**Finding the pressure at which NbSbO4 (Cmmm) reached the mean nearest-neighbour distance we wanted**

The question was at which pressure the mean nearest-neighbour distance of NbSbO4 (Cmmm) would reach 2.003 Å, within 0.002 Å, and we answered it with PBEsol calculations in Quantum ESPRESSO. Only the settings 0, 4, 8 and 12 GPa are admissible for the calculations.

To begin with we ran at 0 GPa, and the result was 2.026 Å. Since pressure usually brings the atoms closer together, and our value was too high, we went to 8 GPa next. It came out at 2.006 Å. Since the last step had not gone far enough, we went on past it to 12 GPa. That gave 1.998 Å. In the end no setting worked. The target of 2.003 Å lay between the results for 8 GPa and 12 GPa, which were neighbours, but neither result fell within the tolerance. The closer one was 8 GPa, with 2.006 Å. A straight line between the two results reached the target at about 9.5 GPa.

To keep track, we put all of those runs into one table, in the order we ran them.

```
pressure (GPa)	mean nearest-neighbour distance (Å)
0	2.026
8	2.006
12	1.998
```